This section describes a search for the strain along [001] under uniaxial stress that brings the uniaxial stress of YMo4N5 (P4/mmm) to -5.372 GPa, with a tolerance of 0.600 GPa. All runs use PBEsol in VASP. No setting other than -3, -1.5, +1.5 and +3 % can be used in a run.

The initial setting is -1.5 %, for which the calculation gives -3.074 GPa.

Because more stretching needs more tensile stress and the current value is too high, -3 % is chosen for the next run. It yields -5.341 GPa. The search is complete after two runs: the setting -3 % gives -5.341 GPa, which meets the target of -5.372 GPa.